# Pressure needed for Ca2FeSbO6 (P2_1/m) to reach a target density

At which pressure does the density of Ca2FeSbO6 (P2_1/m) come to 4.937 g/cm³, within 0.007 g/cm³? SevenNet-l3i5 calculations in SevenNet 0.13.0 were used to find out. The available runs covered 0, 1.5, 3 and 4.5 GPa, and nothing in between or beyond.

The starting point was 0 GPa. The result was 4.844 g/cm³. Because pressure raises the density, and because the value so far was too low, the search continued with 3 GPa. This run gave 4.941 g/cm³. This satisfied the target value, 4.937 g/cm³, within the tolerance. The search was stopped after two runs.